I search 12 crystals that contain tellurium for a minimum direct gap of 1.689 eV, within 0.040 eV, calculating each candidate in turn with HSE06+D3(BJ) in VASP 6.6.1. The geometries come from a prior relaxation carried out with r2SCAN+D3(BJ). The mean atomic mass of all candidates is known beforehand. It is given in the following table.

| candidate | structure | mean atomic mass (u) |
|---|---|---|
| AlSnTe3 | P-31m | 106 |
| In5BiTe9 | Cm | 129 |
| WTeS | R3m | 114 |
| W2TeS3 | C2/m | 99 |
| ZnTe | R-3m | 96 |
| BeTe | R-3m | 68 |
| InTe | R-3m | 121 |
| GaTe | C2/m | 99 |
| SiTe2 | Ibam | 94 |
| In2TeSe | P-3m1 | 109 |
| Bi2TeSe2 | C2/m | 141 |
| Sn4TeS7 | P3m1 | 69 |

For crystals that contain tellurium, earlier results link a higher mean atomic mass to a lower value of minimum direct gap in most cases. I pick candidates with this in mind.

The search begins with InTe. Its minimum direct gap is 0.921 eV. The result is below the target. Next is GaTe, with a lower mean atomic mass of 99 u, which gives 1.687 eV. That matches the target of 1.689 eV within the tolerance, and I stop after two runs.